At which pressure does the entropy at 298 K of ZrInCu2 (Heusler) reach 37.75 J/(K·mol of atoms), within 0.10 J/(K·mol of atoms)? We answer this with PET-OMAD-S calculations in UPET. Calculations can be done at 0, 2, 4, 6 and 8 GPa only, which sets the resolution of the answer.

We start at 6 GPa and obtain 35.48 J/(K·mol of atoms).

Too low, but a single run does not tell us the direction. At 8 GPa the result is 34.85 J/(K·mol of atoms).

A linear estimate from the last two runs puts the target near −1.2 GPa. We run at 0 GPa, the closest available setting, and obtain 37.68 J/(K·mol of atoms).

That meets the target of 37.75 J/(K·mol of atoms) within the tolerance. The search ends after three runs.

The runs from this report are summarised below in the order they were made.

```
pressure (GPa)  entropy at 298 K (J/(K·mol of atoms))
6                                               35.48
8                                               34.85
0                                               37.68
```